**Picking one of the crystals that contain nitrogen by its mean nearest-neighbour distance**

The task is to pick out, from 14 crystals that contain nitrogen, a crystal whose mean nearest-neighbour distance is 2.17 Å within 0.03 Å. Each candidate is calculated in turn with PBE, using VASP.

The mean atomic mass of each candidate is already known and is listed below.

| candidate | structure | mean atomic mass (u) |
|---|---|---|
| GaIn3N4 | P6_3mc | 59 |
| V4Ga2PN | P-6m2 | 49 |
| Hf2Ti2MoN5 | Imm2 | 62 |
| SiGeSnN4 | Cm | 39 |
| SrRuN2 | P4/nmm | 54 |
| Al5AsP2N2 | Cm | 30 |
| Cu2NF | P-4m2 | 40 |
| Al6GaBN8 | P-42m | 22 |
| GeC2N4 | Pn-3m | 22 |
| B5PN4 | R3m | 14 |
| Zr4Nb2N3 | C2/m | 66 |
| AlMoN2 | P3m1 | 38 |
| GaIn3N4 | R3m | 59 |
| B4Sb3N | Pmm2 | 53 |

Among crystals that contain nitrogen, a higher mean atomic mass has mostly gone with a larger mean nearest-neighbour distance in earlier results. That helped decide which candidate to try.

1. Starting with Al5AsP2N2, the result was 2.08 Å.
2. The result lies below the target. The next candidate was AlMoN2, with a higher mean atomic mass of 38 u, and it gave 1.92 Å.
3. Here the rule of thumb failed: AlMoN2 moved the result away from the target. Other things besides the mean atomic mass play a part, and the search went on. Since the result is below the target, I moved to a higher mean atomic mass and took SrRuN2 (54 u), which gave 2.10 Å.
4. Too low, so the search moved to a higher mean atomic mass. The next candidate, GaIn3N4 (P6_3mc) with 59 u, gave 2.05 Å.
5. Against the rule of thumb, GaIn3N4 (P6_3mc) took the result further from the target. So the mean atomic mass is only part of the picture, and the search continues. Since the result is below the target, I moved to a higher mean atomic mass and took Zr4Nb2N3 (66 u), which gave 2.23 Å.
6. A linear estimate from the last two results points to a mean atomic mass of about 64 u. I took Hf2Ti2MoN5, the nearest of those left with 62 u, and got 2.17 Å.

Since that is close enough to 2.17 Å, this crystal is the one the search was meant to find, and the search ends after six runs.